Which of 14 crystals of three elements has a band gap of 1.41 eV, within 0.10 eV? Candidates are calculated one after another with PW91, run in GPAW. A separate LDA relaxation preceded these calculations. Known in advance for all candidates is the mean atomic mass, given in the following table.

```
candidate         structure  mean atomic mass (u)
FeAsS                P2_1/c                  54.3
HfSiC2                   Cm                  57.6
Ge2SiN4                  Pm                  32.8
LaAlO3                 P3m1                  42.8
Al3As2P                Imm2                  43.6
ScAlO3     cubic perovskite                  24.0
Li8TiO6              P6_3cm                  13.3
Hf2SiN4                  Pm                  63.0
Al4CuRh                I422                  45.7
TiWO5                  I4mm                  44.5
Si2Pb3C               I-4m2                 115.0
TiGeC2               P6_3mc                  36.1
SiC2N4                   Pm                  15.4
GaIn3Se4              I-42m                  91.3
```

Among crystals of three elements, a higher mean atomic mass has mostly gone with a smaller band gap in earlier results. The choice is guided by this. For FeAsS, taken first, the band gap is 0.79 eV. Below target, so the next candidate has a lower mean atomic mass: LaAlO3 at 42.8 u, giving 2.62 eV. The last two results, joined by a straight line, point to a mean atomic mass of about 50.4 u. Nearest among those left is Al4CuRh (45.7 u), which gives 0.00 eV. The result is too low, so a crystal with a lower mean atomic mass is taken next: Al3As2P, with 43.6 u. It gives 1.45 eV. With this, a crystal matching the target of 1.41 eV is identified. The search ends here.